Target: a density of 4.130 g/cm³ ± 0.010 g/cm³ for GaAlAs2 (R3m). Setting varied: biaxial strain in the (0001) plane. Method: SevenNet-0, run in SevenNet 0.13.0. Only the settings 0, +1.2, +2.4 and +3.6 % are available for runs.

The first run, at 0 %, gives 4.329 g/cm³.

+1.2 % is chosen next, because the value is too high and stretching a crystal usually lowers its density. It gives 4.261 g/cm³.

Drawing a straight line through the last two results puts the target near +3.5 %. The run at +3.6 %, the nearest setting, gives 4.125 g/cm³.

The result is close enough to 4.130 g/cm³, and the search is complete after three runs.